**Computational search for a given shear modulus in crystals that contain oxygen**

From a set of 12 crystals that contain oxygen, a crystal with a shear modulus of 19.17 GPa, within 3.00 GPa, is to be found by successive MACE-MPA-0 calculations with MACE.

Earlier calculations provide the formation energy of every candidate, and these values are collected below.

| candidate | structure | formation energy (eV/atom) |
|---|---|---|
| ScInO3 | R3 | -2.62 |
| ZnSnO3 | R-3 | -1.67 |
| MgInPO5 | P2_1/c | -2.36 |
| Lu3AlO6 | Cm | -3.51 |
| Mg3GeO4 | Cmmm | -2.22 |
| La2LuAlO6 | R3 | -3.42 |
| ScInO3 | P-3m1 | -2.56 |
| Sr2HfTiO6 | P4/m | -3.40 |
| Lu2Hf2O7 | Fd-3m | -3.73 |
| InB3O6 | C2 | -2.36 |
| TaNbBi2O8 | P2 | -2.32 |
| BaEuTi2O6 | P4/mmm | -3.26 |

Earlier results for crystals that contain oxygen show that a higher formation energy mostly goes with a lower shear modulus, and this trend is used to guide the choice of candidates.

The search begins with ScInO3 (P-3m1), for which a shear modulus of 28.41 GPa is calculated. Since this result is too high, a crystal with a higher formation energy is selected next: MgInPO5, with -2.36 eV/atom, which gives 22.01 GPa. This result is within the tolerance, so this crystal was identified as the one sought.